The task is to find the biaxial strain in the (001) plane at which the band gap of B3AsN2 (I-4m2) reaches 0.63 eV, within 0.03 eV, using PBE calculations in VASP. The available settings were limited to -1.6, -0.8, 0, +0.8 and +1.6 %.

At 0 %, the first run yields 0.77 eV. This is too high, and one run does not show which way to go, so a second run is made at +1.6 %. It gives 0.96 eV. That step was in the wrong direction. On the other side, at -0.8 %, the result is 0.64 eV. Here the target of 0.63 eV is met within the tolerance, after three runs in total.